**Tuning the density of Si9Pb (R3m) by pressure**

For Si9Pb (R3m), which pressure gives a density of 3.58 g/cm³, within 0.02 g/cm³? Each run is a PBE calculation in the unnamed plane-wave code. The calculations can be done at 0, 2, 4 and 6 GPa and at no other setting.

The search begins at 6 GPa, with a result of 3.70 g/cm³. Because pressure raises the density and the current value is too high, the next setting to try is 4 GPa. This yields 3.63 g/cm³. By a linear estimate the target lies near 2.6 GPa. The nearest setting available is 2 GPa. Result: 3.55 g/cm³. The target of 3.58 g/cm³ sits between two neighbouring settings, 2 GPa and 4 GPa. Neither result is within the tolerance. The best available choice is 2 GPa, which gives 3.55 g/cm³. A linear estimate places the target at about 2.8 GPa.